Task: find which of 12 crystals that contain nitrogen has a band gap of 2.9 eV, within 0.2 eV. Band gap calculated one candidate at a time with r2SCAN in VASP. From earlier calculations, volume per atom is already available for each candidate:

```
candidate	structure	volume per atom (Å³)
Si3N4	Fd-3m	8.25
AlN	R3m	10.42
Al2BN3	P3m1	8.96
GaN	zinc blende	11.44
Ga4P3N	Amm2	17.86
Al4AsN3	P-43m	13.00
NbN	rock salt	10.73
Y3AlN4	P3m1	16.21
LaB3N4	Pm	9.65
Al4SbN3	Pm	15.31
ScAl3N4	P1	11.23
BN	Fmm2	9.48
```

For crystals that contain nitrogen, earlier results give a trend: where the volume per atom is larger, the band gap is mostly smaller. The choice of candidates follows this.

First candidate: GaN. Band gap: 2.1 eV. This is too low, so the next candidate has a smaller volume per atom: AlN, with 10.42 Å³. It gives 3.0 eV. That meets the target of 2.9 eV, so this crystal is the one looked for. Stopped after two runs.